This search looks for a crystal with a band gap of 2.122 eV, within 0.100 eV, among 12 crystals that contain magnesium. Each candidate is calculated separately with r2SCAN0 as implemented in VASP 6.6.1. The crystal structures had been relaxed beforehand with r2SCAN.

The candidates and their known mean atomic mass are listed below.

| candidate | structure | mean atomic mass (u) |
|---|---|---|
| MgSe | NiAs type | 52 |
| Mg3Al2N4 | C2/c | 20 |
| MgTe | rock salt | 76 |
| MgTe | zinc blende | 76 |
| MgZnSn2As4 | I-42m | 78 |
| MgZnSn2As4 | Aem2 | 78 |
| Mg5PbSe3S3 | Cm | 55 |
| MgTe | wurtzite | 76 |
| MgCd2O3 | P3m1 | 50 |
| MgMn2O4 | I4_1/a | 28 |
| MgHg2O3 | P3m1 | 79 |
| MgNi2O4 | I4_1/a | 29 |

Among crystals that contain magnesium, a higher mean atomic mass has in earlier results mostly gone with a smaller band gap, and the choice is made accordingly. The first calculation, for MgMn2O4, gives 3.643 eV. Since the value exceeds the target, the search moves to a higher mean atomic mass and takes MgCd2O3 (50 u). Its result is 2.527 eV. A linear estimate from the last two results puts the target near a mean atomic mass of 58 u. The nearest remaining candidate is Mg5PbSe3S3 (55 u), which yields 3.832 eV. For Mg5PbSe3S3, the result departs from the target instead of approaching it. This indicates that the mean atomic mass does not account for everything. The search continues nonetheless. With the value too high, the next choice is MgHg2O3, whose mean atomic mass of 79 u is higher. The calculation gives 0.961 eV. As the result lies below the target, MgTe (rock salt) is chosen next for its lower mean atomic mass of 76 u. It yields 2.060 eV. This meets the target within the tolerance, and the crystal sought is thus identified.